The question for this part of the work was which of 13 yttrium-doped crystals that contain oxygen reaches a change in volume per atom of 3.6 %, within 0.2 %. We answered it with PBEsol calculations in the unnamed code, one candidate after another. Previous calculations provide the distance to the site's neighbours for all candidates, which are summarised in the table that follows.

| candidate | crystal structure | defect | mean distance to neighbours (Å) |
|---|---|---|---|
| CaSO4 | Cmcm | Y-doped, cell of 48 atoms | 2.454 |
| MgO2 | Pa-3 | Y-doped, cell of 48 atoms | 2.239 |
| ScAlIn2O6 | R3 | Y-doped, cell of 40 atoms | 2.215 |
| ZrSiO4 | I4_1/amd | Y-doped, cell of 48 atoms | 2.301 |
| CaSc2O4 | Cmcm | Y-doped, cell of 42 atoms | 2.324 |
| MgZn2O3 | I-4m2 | Y-doped, −2.4% biaxial strain in the (001) plane, cell of 30 atoms | 2.124 |
| SrO2 | Cmcm | Y-doped, cell of 36 atoms | 2.367 |
| CaZnO2 | P3m1 | Y-doped, cell of 48 atoms | 2.134 |
| La3NbO7 | Pnma | Y-doped, cell of 44 atoms | 2.312 |
| MgZnO2 | Pmc2_1 | Y-doped, cell of 32 atoms | 2.140 |
| Hf3N2O3 | Cmcm | Y-doped, cell of 32 atoms | 2.242 |
| MoO3 | P2_1/c | Y-doped, cell of 32 atoms | 2.189 |
| La2Ti2O7 | Cmc2_1 | Y-doped, cell of 44 atoms | 2.670 |

Within yttrium-doped crystals that contain oxygen, earlier results show the distance to the site's neighbours and the change in volume per atom moving in opposite directions for the most part, with a larger distance to the site's neighbours mostly meaning a smaller change in volume per atom, and this informed the order of the search.

We began with Y-doped MgO2 and obtained a change in volume per atom of 2.8 %. The result was too low. We therefore chose a candidate with a smaller distance to the site's neighbours, Y-doped MoO3 with 2.189 Å, and obtained 8.3 %. That was higher than wanted, so the search continued with Y-doped ScAlIn2O6, which has a larger distance to the site's neighbours at 2.215 Å. Its result was 3.6 %. The search therefore stopped with this crystal as the one being looked for.